Out of 11 crystals of two elements, the search looks for one with a degree of spin polarisation near the Fermi level of 26.34 % ± 2.00 %. Each candidate is calculated in turn with SCAN in VASP. Structural relaxation was carried out separately, with r2SCAN, before the properties were computed.

The following table gives the known mean atomic mass for all candidates.

| candidate | mean atomic mass (u) |
|---|---|
| CoCu3 (P6_3/mmc) | 62.39 |
| CoGe (P2_13) | 65.78 |
| LuNi5 (P6/mmm) | 78.07 |
| V3Cu (Pm-3n) | 54.09 |
| AlCo (P2_13) | 42.96 |
| CoPd3 (P6_3/mmc) | 94.55 |
| CoNi3 (P6_3/mmc) | 58.75 |
| CrTe (NiAs type) | 89.80 |
| Ni3Pt (Cu3Au type) | 92.79 |
| Ti3Cu4 (I4/mmm) | 56.83 |
| ZrMn2 (cubic Laves) | 67.03 |

The choice of candidate is guided by earlier results for crystals of two elements: where the mean atomic mass is higher, the degree of spin polarisation near the Fermi level is mostly higher as well. The first calculation, for CoCu3, yields 68.24 %. To bring the result down, a crystal with a lower mean atomic mass is chosen, namely AlCo at 42.96 u, and it yields 18.47 %. This result is too low. A crystal with a higher mean atomic mass is therefore next. This is V3Cu, with a mean atomic mass of 54.09 u. It gives 27.61 %. As the result falls within the tolerance, this crystal is the one the search was for.